## Searching among films with (10-10) faces for a chosen surface energy

The aim is to find which of 9 films with (10-10) faces has a surface energy of 3.080 J/m², within 0.090 J/m². The surface energy is calculated for one candidate at a time, with PET-OMat-S in UPET 0.3.1. For each candidate, the mean nearest-neighbour distance is available from earlier calculations. The table that follows gives these values.

```
candidate       crystal structure    film  mean nearest-neighbour distance (Å)
Ta2NbN3(10-10)              P-62m  18.0 Å                                 2.08
HfAl2(10-10)             P6_3/mmc  13.5 Å                                 2.74
Ta2VC3(10-10)               P-3m1   5.4 Å                                 2.01
Ni2Ge(10-10)             P6_3/mmc  10.5 Å                                 2.38
ZrN(10-10)              NiAs type  10.9 Å                                 2.26
Mg2Zn(10-10)                P-62m  13.9 Å                                 2.84
HfAlNi(10-10)               P-62m  11.8 Å                                 2.53
Na2LiSn(10-10)           P6_3/mmc   8.7 Å                                 2.94
ZnNiSn2(10-10)              P-3m1   3.7 Å                                 2.56
```

Within films with (10-10) faces, earlier results show a trend. Those whose mean nearest-neighbour distance is larger mostly have a surface energy that is lower. This trend guides which candidate is taken next.

The first candidate, ZrN(10-10), gives 1.507 J/m².

Since the result is too low, Ta2VC3(10-10) is chosen next for its smaller mean nearest-neighbour distance of 2.01 Å. It yields 3.023 J/m².

The result meets the target of 3.080 J/m² within the tolerance. This crystal is the one sought, and the search ends after two runs.